The question is which of 12 crystals of space group Pnma has a density of states near the Fermi level of 0.218 states/eV per atom, to within 0.020 states/eV per atom. The density of states near the Fermi level is calculated for one candidate at a time with FLEUR MaX-R8.1 at the LDA (VWN) level. The geometries used here are those obtained from an earlier relaxation with PBEsol. The candidates, together with their mean atomic mass, already known, are set out below.

\begin{tabular}{lr}
\hline
candidate & mean atomic mass (u) \\
\hline
PtSi & 112 \\
TiB & 29 \\
HfSi & 103 \\
IrSi & 110 \\
FeB & 33 \\
NiB & 35 \\
NiSi & 43 \\
WP & 107 \\
MnB & 33 \\
CrP & 41 \\
CoP & 45 \\
FeP & 43 \\
\hline
\end{tabular}

Among crystals of space group Pnma, a higher mean atomic mass has generally gone together with a lower density of states near the Fermi level in earlier results. The search makes use of this. The first candidate is MnB, whose density of states near the Fermi level comes out at 0.729 states/eV per atom. As the result exceeds the target, the next candidate should have a higher mean atomic mass. PtSi, with 112 u, yields 0.232 states/eV per atom. This is the crystal that was looked for, and no further candidates need be examined.